### Searching among crystals of space group I-4 for a chosen minimum direct gap

Here the search runs over 8 crystals of space group I-4: the aim is a minimum direct gap of 1.10 eV, within 0.10 eV, and each candidate is calculated on its own with HSE06@PBE in GPAW 26.7.0. The crystal structures had already been relaxed with PBEsol before these calculations were made.

The candidates and their known values of mean atomic mass are these:

```
candidate  mean atomic mass (u)
NaLi3H8N4                     7
Ga4SbAsP2                    67
Y2WSiO8                      43
LiSnBO4                      29
ZnAgPS4                      47
In2HgTe4                    134
InPS4                        46
MgAl2GeN4                    26
```

Looking at earlier results for crystals of space group I-4, a higher mean atomic mass generally comes with a smaller minimum direct gap. This trend, limited to crystals of space group I-4, shapes the search. We start with InPS4, which gives 3.55 eV. To bring the value down, the next choice has a higher mean atomic mass: In2HgTe4, at 134 u, giving 1.14 eV. That settles it: this is the crystal that meets the target of 1.10 eV.